At which strain along [001] under uniaxial stress does the volume per atom of WSnO5 (Pmn2_1) reach 13.92 Å³ within 0.01 Å³? Determined by calculations with PBEsol in VASP 6.6.1. The available settings are limited to -3.6, -2.4, -1.2 and 0 %.

The first run, at 0 %, gives 14.08 Å³. The result is too high, and stretching a crystal usually gives it more volume. The search therefore continues with −2.4 %, giving 13.92 Å³. That matches 13.92 Å³ within tolerance, and the search stops here, after two runs.